Looking through crystals that contain lead for a given Young's modulus

We have 17 crystals that contain lead and want one whose Young's modulus is 150 GPa, give or take 5 GPa. We calculate the Young's modulus for one candidate after another with PBEsol in CP2K. Here is the formation energy for each candidate, taken from earlier calculations.

\begin{tabular}{lr}
\hline
candidate & formation energy (eV/atom) \\
\hline
SnPb4Te5 (I4/mmm) & -0.37 \\
LiCuHgPbTe4 (I-4) & -0.33 \\
Ge3Pb (Cm) & 0.16 \\
SnPbPCl (R3m) & -0.45 \\
KPb2Br5 (I4/mcm) & -1.32 \\
SiPb3 (P3m1) & 0.45 \\
AgPb3 (Cu3Au type) & 0.11 \\
CdPb2S3 (P-3m1) & -0.59 \\
KBaNbPbO6 (F-43m) & -2.16 \\
WMoPb2O8 (I-4) & -1.94 \\
ZnPbS2 (R-3m) & -0.49 \\
ZrNbPb2O6 (Fm-3m) & -2.30 \\
Pb4Te2SeS (Pmmm) & -0.48 \\
AgAuPb2 (Heusler) & 0.10 \\
SnPb3 (Cu3Au type) & -0.02 \\
GePbTeSe (P4/mmm) & -0.20 \\
PdPb2O3 (Immm) & -0.81 \\
\hline
\end{tabular}

For crystals that contain lead, earlier results tell us something useful: when the formation energy is higher, the Young's modulus is mostly lower. So we let the formation energy steer the search. Our first calculation, for SnPb4Te5, gives a Young's modulus of 67 GPa. That is too low, so we pick a crystal with a lower formation energy: WMoPb2O8, at -1.94 eV/atom, which gives 70 GPa. Too low. We move to a lower formation energy and take ZrNbPb2O6, whose formation energy is -2.30 eV/atom. It gives 147 GPa. That is the one we want, so we stop the search after three runs.